I look among 9 crystals that contain antimony for one with a maximum zone-centre phonon frequency without LO shift of 392.8 cm⁻¹, within 10.0 cm⁻¹. Each candidate is calculated separately with PBE+D3(BJ) in VASP 6.6.1. From earlier calculations I already know the mean nearest-neighbour distance of every candidate:

```
candidate  structure  mean nearest-neighbour distance (Å)
TaSbCl8           P2                               2.3681
SbAsTeSe2        R3m                               2.7794
ScSbTe2S         R3m                               2.8105
TlSbO2          P4mm                               2.2138
SbCl3            R-3                               2.4575
SbOF          Pna2_1                               2.0084
SbI3           P-31m                               3.0320
SbSeBr          Pnma                               2.7626
NbSbSe4         P2/m                               2.6248
```

For crystals that contain antimony, a larger mean nearest-neighbour distance has mostly gone with a lower maximum zone-centre phonon frequency without LO shift in earlier results, and this guides my choice.

My first calculation is for NbSbSe4, which gives 245.3 cm⁻¹.

The result is below the target. I therefore choose TlSbO2, with a smaller mean nearest-neighbour distance of 2.2138 Å, and get 448.9 cm⁻¹.

The last two results, joined by a straight line, point to a mean nearest-neighbour distance of about 2.3270 Å. I pick TaSbCl8, the nearest remaining candidate with 2.3681 Å, which gives 389.6 cm⁻¹.

That fits 392.8 cm⁻¹ within the tolerance, and the search ends after three runs.